# Crystals of space group Cm with a given effective electron mass

For 10 crystals of space group Cm, the question is which one has an effective electron mass of 0.411 mₑ within 0.020 mₑ. Runs use SCAN with VASP, one crystal at a time. The crystal structures were relaxed beforehand with PBE.

The table lists the band gap of every candidate, taken from earlier calculations.

\begin{tabular}{lr}
\hline
candidate & band gap (eV) \\
\hline
In4AsP3 & 0.444 \\
Y2Sc3GaN6 & 0.865 \\
MgMnO2 & 0.930 \\
HfSiN2O & 3.453 \\
Sc2GaInO6 & 3.336 \\
Zr4SN4O & 2.381 \\
Al3Ga2InN6 & 2.076 \\
ScGa3In2N6 & 1.260 \\
Ga2SiGeO7 & 3.041 \\
Al3Ga3Sb2As4 & 0.661 \\
\hline
\end{tabular}

Among crystals of space group Cm, a larger band gap has mostly gone with a larger effective electron mass in earlier results. The choice of the next candidate relies on this, within crystals of space group Cm only.

First candidate: Al3Ga2InN6, giving 0.224 mₑ.

The next candidate, Ga2SiGeO7, has a larger band gap of 3.041 eV and gives 0.325 mₑ.

This is too low, so a crystal with a larger band gap is next: Sc2GaInO6, with 3.336 eV. It gives 0.399 mₑ.

This crystal is the one that was looked for. No further candidates are checked.